**Finding the pressure at which Au4SnPbP4 (Amm2) attains a target lattice parameter c**

The question here is at which pressure the lattice parameter c of Au4SnPbP4 (Amm2) reaches 11.39 Å, within 0.01 Å. I answered it with PBE calculations in Quantum ESPRESSO 7.5. I could run the calculations only at the following settings: 0, 1, 2 and 4 GPa.

At 0 GPa, the first calculation yielded 11.51 Å. The last result was too high, and because pressure usually shortens the lattice parameters, the following run used 2 GPa. It returned 11.45 Å. According to a linear estimate, the target lies at about 4.0 GPa. The run at 4 GPa, as close to this as the settings allow, gave 11.39 Å. With this value inside the tolerance, I ended the search, having made three runs.